# Mean nearest-neighbour distance of TiO2 (rutile) as a function of shear strain between [110] and [001]

For TiO2 (rutile), we look for the shear strain between [110] and [001] at which the mean nearest-neighbour distance equals 1.9389 Å within a tolerance of 0.0006 Å. The answer is found by running PET-MAD-S 1.6+D3(BJ) calculations in UPET 0.3.1 at several settings. The settings available for runs are 0, +1.8, +3.6 and +5.4 %, and each run uses exactly one of them.

At +5.4 %, the starting point, the calculation yields 1.9308 Å. The search began at one end of the settings, where the result turned out too low. Only one direction was left open after that, and the following run, at +3.6 %, gave 1.9348 Å.

A linear estimate from the last two runs places the target near +1.8 %, so the next run is made at the nearest available setting, +1.8 %. It yields 1.9391 Å. The result falls within the tolerance around the target 1.9389 Å, which ended the search after three runs.